At which share of N replaced by P does the volume per atom of AlN (wurtzite) come to 20.597 Å³, within 0.500 Å³? Calculations with PBEsol in VASP answer the question. The data set contains runs at 0, 16.7, 66.7, 83.3 and 100 % only.

At 83.3 %, the first calculation yields 18.310 Å³. That is too low, and one run does not show which way to go, so a second run follows at 16.7 %. It gives 11.720 Å³. We reverse the direction and run at 100 %, which returns 20.470 Å³. The result is close enough to the target, and no further run is needed.